The question is at which biaxial strain in the (001) plane the mean nearest-neighbour distance of SiO2 (rutile) reaches 1.7753 Å, within 0.0005 Å. I answered it with PBE calculations in VASP. The set of possible settings is fixed: -2.4, -1.2, 0, +1.2 and +2.4 %.

Starting at -2.4 %, the result is 1.7794 Å.

The opening run was at the limit of the settings and gave too high a value. All other settings are therefore on the same side, and 0 % came next. It returned 1.7752 Å.

That result is within the tolerance of the target, which ends the search.

An interpolation between the runs puts the exact value of 1.7753 Å at roughly -0.06 %.